**Tuning the bulk modulus of Li (fcc) through the share of Li replaced by Cu**

We searched for the share of Li replaced by Cu that gave Li (fcc) a bulk modulus of 16 GPa, within 6 GPa. The calculations used PET-OMAD-S in UPET. The available settings were 0, 25, 50, 75 and 100 %. No others could be used.

We started at 75 %. The result was 105 GPa. This was too high. With one run only, the direction was unknown. A run at 25 % gave 27 GPa. The direction was right and the step too short. So we tried 0 %, further on. The value was 13 GPa. This lay within the tolerance of the target, so we stopped. Interpolating between the runs, exactly 16 GPa would have been reached at about 5.4 %.

Here is the full record of runs, from first to last.

```
share replaced (%)  bulk modulus (GPa)
75                                 105
25                                  27
0                                   13
```